Tuning the change in volume per atom of Ni3Cu3Sn2 (R3m) by pressure

Calculations with PBEsol in Quantum ESPRESSO were used to determine the pressure for which Ni3Cu3Sn2 (R3m) reaches a change in volume per atom of −0.90 %, within 0.10 %. The available runs are restricted to 1.5, 3, 4.5 and 6 GPa, and intermediate settings were not computed.

Starting at 4.5 GPa, we obtain −2.66 %. Since the value is too low and one run cannot tell which way to go, we checked 3 GPa as well and found −1.89 %.

A straight line through the last two runs reaches the target at about 1.1 GPa. The nearest available setting is 1.5 GPa, which gives −0.95 %. The result falls within the tolerance, so no further runs are needed. In total the search took three runs.